**Finding the right biaxial strain in the (111) plane for a chosen mean nearest-neighbour distance in MgO (rock salt)**

The aim is to find the biaxial strain in the (111) plane that gives MgO (rock salt) a mean nearest-neighbour distance of 2.080 Å, within 0.002 Å. This is worked out with a series of calculations using PBEsol in Quantum ESPRESSO. The possible settings are -3.6, -2.4, -1.2 and 0 %. Runs at other values are not an option.

To begin with, a run at 0 % gives 2.108 Å. The value so far is too high. Since stretching a crystal usually moves its atoms apart, the next setting to try is −2.4 %, which gives 2.081 Å. That is close enough, and the search ends.